### Finding the share of Pb replaced by Sr that gives CsPbCl3 (cubic perovskite) the wanted density

Calculations with UPET 0.3.1 at the PET-OMAD-S level are employed to determine the share of Pb replaced by Sr at which the density of CsPbCl3 (cubic perovskite) equals 4.1 g/cm³ within 0.1 g/cm³. Only the settings 0, 33.3, 66.7 and 100 % are accessible to the calculations, which restricts the comparison to these points.

The first run, at 33.3 %, gives 3.8 g/cm³.

Being too low, the value calls for a second run to find the direction, and at 100 % this yields 3.1 g/cm³.

A straight line through the last two runs reaches the target at about 5 %, and the nearest available setting, 0 %, gives 4.2 g/cm³.

This lies within the tolerance, and the search ended there.